The target is a static permittivity of 14.13 ± 0.70. Among 13 crystals of space group Pm-3m, candidates are calculated one by one using PBEsol (Quantum ESPRESSO). For each candidate, the band gap is available from earlier calculations and is given in the table below.

| candidate | band gap (eV) |
|---|---|
| KNa3I4 | 3.444 |
| Hg3PbF8 | 1.623 |
| Sr3PbS4 | 1.338 |
| Mg3ZnO4 | 2.246 |
| K4HCl3 | 3.774 |
| LiAg3Br4 | 0.610 |
| K4H3F | 3.253 |
| Ca4Te3Se | 1.417 |
| Ba4Te3Se | 1.492 |
| Sr4Te3Se | 1.621 |
| Na4H3Cl | 3.228 |
| Li3AgBr4 | 1.019 |
| BaSr3F8 | 6.544 |

Previous results for crystals of space group Pm-3m establish a tendency for the static permittivity to be lower where the band gap is larger. The search makes use of this. The search starts with BaSr3F8: 7.68. The value falls short of the target. KNa3I4, whose band gap is smaller at 3.444 eV, is calculated next. It gives 8.35. The result is too low. Next is a crystal with a smaller band gap: Mg3ZnO4, with 2.246 eV. It gives 13.20. A straight line through the last two results places the target at a band gap of about 2.016 eV. The closest remaining candidate is Hg3PbF8 (1.623 eV), which gives 14.23. This crystal is therefore identified as the one sought, and no further candidates are examined.